# Finding a target ionisation energy among films that contain phosphorus

The aim was to find, among 10 films that contain phosphorus, one whose ionisation energy is 5.26 eV to within 0.02 eV. I used PBEsol in SIESTA and calculated one candidate at a time. Before the calculations, the crystal structures had been relaxed with PBE. Earlier calculations give the band gap of all candidates, as listed below.

```
candidate,crystal structure,film,band gap (eV)
Al2In3As4P(11-20),R3m,4.2 Å,1.8
In4P3N(11-20),R3m,6.1 Å,0.6
GaInP2(11-20),R3m,8.1 Å,1.4
Al3InSb2P2(010),Cm,8.4 Å,1.1
MgSnP2(110),I-42d,6.3 Å,0.6
HgSnPN(11-20),P3m1,3.9 Å,1.4
Al5As4P(11-20),R3m,6.0 Å,0.3
MgSiP2(010),Pna2_1,8.1 Å,1.6
In5AsP4(100),Imm2,8.5 Å,1.2
Ga2In3AsP4(11-20),R3m,4.1 Å,1.8
```

I relied on a trend seen in earlier results for films that contain phosphorus: where the band gap is larger, the ionisation energy is mostly higher as well.

1. My first calculation was for Ga2In3AsP4(11-20). The result is 5.37 eV.
2. Since the result is too high, the next candidate has a smaller band gap. I chose GaInP2(11-20) (1.4 eV), which gives 5.27 eV.

This is the crystal sought, with a value that matches 5.26 eV within the tolerance.